This part asks at which thickness of a film with (100) faces the minimum direct gap of GaAlP2 (P-4m2) comes to 2.28 eV, with a tolerance of 0.05 eV. To answer this, calculations were run with HSE06@PBE in GPAW 26.7.0. A separate method, LDA, was used to relax the crystal structures before these calculations were made. It should be kept in mind that runs are possible only at 5.8, 9.6, 13.4 and 17.3 Å.

The value at 5.8 Å, the first setting tried, is 1.34 eV. Since the first result was too low and it came from the setting at the very end of the range, the search had to move in the only direction left. This led to 9.6 Å, which gave 2.03 eV. This moved in the right direction, but not by enough. A run further on, at 13.4 Å, gives 2.13 eV. Since the last step was in the right direction but too small, the next run is made at 17.3 Å. The value there is 2.29 eV. The result is within the tolerance, so the search is complete after four runs.